### Search over pressure for a target density in Sr2MnFeO6 (Fm-3m)

At which pressure does Sr2MnFeO6 (Fm-3m) reach a density of 5.424 g/cm³, to within 0.020 g/cm³? This is settled by SevenNet-l3i5 calculations run in SevenNet 0.13.0. We can run at 0, 2.5, 5 and 7.5 GPa, with nothing in between.

The search starts at 7.5 GPa, which gives 5.598 g/cm³. Result too high at this point. It is known that pressure raises the density. Following that, 2.5 GPa was tried and gave 5.369 g/cm³. Since the results at 2.5 GPa and 7.5 GPa bracket the target, 5 GPa is tried next and gives 5.461 g/cm³. Search ends without a match. The target of 5.424 g/cm³ lies between the results for 2.5 GPa and 5 GPa, which are neighbouring settings, but neither is within tolerance. Closest is 5 GPa at 5.461 g/cm³. A straight line between the two results reaches the target at about 4.0 GPa.